Among 10 films with (110) faces, we seek one whose electron affinity is 1.74 eV within 0.10 eV, calculating candidates one by one with HSE06@PBE in GPAW 26.7.0. The crystal structures had previously been relaxed with PBEsol. For each candidate the band gap has been computed before, and the results are set out here.

```
candidate     crystal structure                   film  band gap (eV)
GaP(110)            zinc blende                 11.5 Å           1.78
RbCl(110)             CsCl type                  8.2 Å           5.45
Si2N2O(110)                   –  9 Å, N at the surface           5.16
KNaSe(110)         half-Heusler                 12.9 Å           2.67
Ge2N2O(110)              Cmc2_1                 14.8 Å           3.42
GaSb(110)           zinc blende                 13.0 Å           0.94
HfC(110)            zinc blende                 14.1 Å           0.87
SiGe2Sn(110)              I-42d        6.2 Å, H-capped           1.96
BeO(110)               P4_2/mnm                  4.9 Å           6.81
RbH(110)              rock salt                 12.6 Å           3.13
```

Among films with (110) faces, a larger band gap has generally gone together with a smaller electron affinity in earlier results. The search makes use of this. Starting with GaP(110), one obtains an electron affinity of 3.97 eV. The value lies above the target, and Si2N2O(110), whose band gap of 5.16 eV is larger, is tried next. The result is 2.53 eV. This is too high, so a crystal with a larger band gap is taken next: BeO(110), whose band gap is 6.81 eV. It gives 1.80 eV. This is the crystal that was looked for, and no further candidates need be examined.